Tuning FeNi2Pd (R3m) to a wanted density by varying the strain along [0001] under uniaxial stress

The question is at which strain along [0001] under uniaxial stress the density of FeNi2Pd (R3m) reaches 9.29 g/cm³, within 0.01 g/cm³. I answered it with MACE-MPA-0 calculations in MACE. The choice is limited to -3, -2, -1 and 0 %, so any answer has to be one of those.

The run at −3 % is the starting point, and it yields 9.36 g/cm³.

At this point the result is too high. The physics helps here: stretching a crystal usually lowers its density. So −1 % is the sensible next step, and it returns 9.29 g/cm³. The result is within the tolerance around the target, which ends the search after two runs.